An effective electron mass of 0.65 mₑ, within 0.04 mₑ, is sought among 11 crystals that contain oxygen. Candidates are calculated one after another with PBEsol in VASP. Earlier calculations give the band gap of each candidate. The table below lists them.

```
candidate            band gap (eV)
K2TeO3 (P-3)                 3.453
AlB5O (C2/m)                 0.605
GeSnO4 (P321)                2.243
ScGaP2O8 (P-4)               5.021
SrLi2Ta2O7 (I4/mmm)          2.116
Zr3HfO8 (P-43m)              4.091
Ti2SiSnO8 (Pmmm)             1.293
CaMgSnO4 (I4mm)              2.067
CsLaSi2O6 (P4/mmm)           1.496
AlIn3O6 (R-3)                1.674
Yb2SO (P4/mmm)               1.899
```

For crystals that contain oxygen, earlier results link a larger band gap with a larger effective electron mass in most cases. The choice of the next candidate followed this rule.

The search begins with Yb2SO, which gives 0.31 mₑ. The result is below the target. So the next candidate has a larger band gap: K2TeO3, at 3.453 eV. It gives 1.15 mₑ. A linear estimate from the last two results gives a band gap of about 2.528 eV. The closest remaining crystal is GeSnO4, at 2.243 eV. Its result is 0.42 mₑ. Of the values computed in three runs, the one for GeSnO4 (0.42 mₑ) came closest. By those results and the search rule, the wanted crystal should have a band gap between 2.243 eV and 3.453 eV. No untried candidate falls there, so the search ends without a result.